A target shear modulus among crystals of space group Cm

We look for a shear modulus of 80 GPa, within 2 GPa, among 12 crystals of space group Cm. The candidates are calculated one after the other with SevenNet-0, run in SevenNet.

Before we begin, it helps to see what is known. Earlier calculations give the following mean nearest-neighbour distances for the candidates.

| candidate | mean nearest-neighbour distance (Å) |
|---|---|
| MgZn6O7 | 2.000 |
| CrCo10W | 2.458 |
| Mg6Te3SeS2 | 2.580 |
| Al4As3P | 2.428 |
| K2Na5AgSe4 | 2.924 |
| Be4SiGe3As4P4 | 2.239 |
| LuGa3O6 | 1.907 |
| In6SbAs4P | 2.652 |
| ScAlGaInSe6 | 2.545 |
| CoNi2IrSi8 | 2.321 |
| AlWB3 | 2.021 |
| Zn5Cd3Se3S5 | 2.429 |

Earlier results for crystals of space group Cm show that those with a larger mean nearest-neighbour distance mostly have a lower shear modulus. We use this to guide the choice.

1. The first candidate is K2Na5AgSe4, which gives 12 GPa.
2. That is too low, so next we pick a crystal with a smaller mean nearest-neighbour distance: AlWB3, at 2.021 Å. It gives 79 GPa.

That value is near enough to the target, and we stop here with this crystal.